Ge2TeSe (P4/mmm): finding the pressure for a given change in volume per atom

Which pressure gives Ge2TeSe (P4/mmm) a change in volume per atom of -0.838 %, within 0.100 %? Runs with r2SCAN in VASP settle this. We may carry out runs at 0.5, 1, 1.5 and 2 GPa and at no intermediate or additional settings.

A first calculation at 2 GPa yields -3.210 %. Since the first run was already at an end of the range and came out too low, all remaining settings lie on one side. 1.5 GPa is next and gives -2.461 %. A linear estimate from the last two runs puts the target near 0.42 GPa. We take the closest setting, 0.5 GPa, and obtain -0.832 %. This falls within the tolerance, which ends the search.